We search for the pressure that sets the lattice parameter c of Al3B5N8 (Imm2) to 4.844 Å within 0.001 Å. Each run uses rev-vdW-DF2 in VASP. Calculations are available only at 0, 1.5, 3 and 4.5 GPa.

We begin with 3 GPa, which gives 4.841 Å. The current result is too low. It is known that pressure usually shortens the lattice parameters. This points to 0 GPa, which yields 4.849 Å. A straight line through the last two runs reaches the target near 1.9 GPa. The nearest available setting is 1.5 GPa. It gives 4.844 Å. The target, 4.844 Å, is thus met within the tolerance. In total the search took three runs.